**Finding the share of S replaced by Se at which SnS (Pnma) reaches a set lattice parameter a**

For SnS (Pnma), find the share of S replaced by Se at which the lattice parameter a comes to 11.5875 Å within 0.0200 Å. Each run is a calculation with rev-vdW-DF2 in VASP. The setting must be one of 0, 37.5, 62.5, 87.5 and 100 %, as no other runs are possible.

Run one is made at 0 % and gives 11.3805 Å. Result of the first run: too low, at an extreme setting. That leaves the settings on one side only. Next: 62.5 %, which gives 11.5750 Å. That result is close enough to the target of 11.5875 Å, and the search stops after two runs.